The question is which of 8 crystals of four elements has an effective hole mass of 0.42 mₑ, within 0.06 mₑ. The effective hole mass is calculated with LDA in VASP 6.6.1, one candidate at a time.

The following values of the minimum direct gap were calculated earlier. There is one per candidate.

```
candidate           minimum direct gap (eV)
Zr2HfTiO8 (Pmm2)                      2.815
Sc2AlGaO6 (P-6m2)                     3.524
LaMgAlO4 (I4mm)                       2.873
Lu2ScAlO6 (P-6m2)                     2.994
ScGaBN3 (P3m1)                        2.608
MgZn4CdO6 (R3)                        0.909
Li2TaSbO6 (R3)                        3.616
Ga5SbAs2P2 (I-4m2)                    0.480
```

Candidates are chosen with one trend in mind. In earlier results for crystals of four elements, those with a larger minimum direct gap mostly show a larger effective hole mass.

First, Sc2AlGaO6 is calculated. It gives 1.10 mₑ.

The result is above the target. The next candidate should have a smaller minimum direct gap. That is ScGaBN3, at 2.608 eV, which gives 0.71 mₑ.

The value is too high. The next crystal, MgZn4CdO6, has a smaller minimum direct gap of 0.909 eV. The result is 0.51 mₑ.

The last result is too high. A smaller minimum direct gap should help, so Ga5SbAs2P2 (0.480 eV) is calculated. It gives 0.11 mₑ.

The search stops with no crystal found. To fit, a crystal would need a minimum direct gap of at least 0.480 eV and at most 0.909 eV. This follows from the results of four runs and from the rule used to pick candidates. No remaining candidate has such a minimum direct gap. The nearest value came from MgZn4CdO6, which has 0.51 mₑ.